Among 17 crystals of three elements, which one has an elastic constant C11 close to 384.90 GPa? We accept anything within 10.00 GPa. Each run is a MACE-MPA-0 calculation in MACE. From earlier calculations, we already know the mean nearest-neighbour distance of each candidate. Here they are.

<table>
<tr><th>candidate</th><th>structure</th><th>mean nearest-neighbour distance (Å)</th></tr>
<tr><td>Al3Ni2Ag3</td><td>P4mm</td><td>2.608</td></tr>
<tr><td>Ga2SbP</td><td>P-4m2</td><td>2.480</td></tr>
<tr><td>LiCuO2</td><td>R-3m</td><td>2.049</td></tr>
<tr><td>GdTlHg</td><td>P6_3/mmc</td><td>3.095</td></tr>
<tr><td>Al2InAs3</td><td>P3m1</td><td>2.498</td></tr>
<tr><td>Cu3AuSn4</td><td>P-3m1</td><td>2.652</td></tr>
<tr><td>Co3Pt2Si10</td><td>C2/m</td><td>2.324</td></tr>
<tr><td>Si3GeC2</td><td>I-4m2</td><td>1.995</td></tr>
<tr><td>TiIrAs</td><td>half-Heusler</td><td>2.583</td></tr>
<tr><td>InCuO2</td><td>R-3m</td><td>1.947</td></tr>
<tr><td>ReMoB2</td><td>I4_1md</td><td>2.065</td></tr>
<tr><td>CaZnO2</td><td>R3m</td><td>2.065</td></tr>
<tr><td>YSc2N3</td><td>P-3m1</td><td>2.314</td></tr>
<tr><td>TaSi3Ge4</td><td>P-4m2</td><td>2.423</td></tr>
<tr><td>ScGaO3</td><td>R32</td><td>2.011</td></tr>
<tr><td>Al6Cu2Ru</td><td>I4/mmm</td><td>2.516</td></tr>
<tr><td>Zn3PbTe4</td><td>Pm-3m</td><td>3.016</td></tr>
</table>

We can lean on earlier results for crystals of three elements. In those, the elastic constant C11 is mostly lower where the mean nearest-neighbour distance is larger. So we pick candidates with that in mind. The first candidate is ReMoB2. Its elastic constant C11 comes out at 608.71 GPa. That is too high. So we want a crystal whose mean nearest-neighbour distance is larger. We take Al3Ni2Ag3, with a mean nearest-neighbour distance of 2.608 Å. It gives 98.09 GPa. The last two results define a straight line. That line reaches the target near a mean nearest-neighbour distance of 2.303 Å. So we take YSc2N3, at 2.314 Å, and get 379.64 GPa. This meets 384.90 GPa within the tolerance. So the search has found its crystal.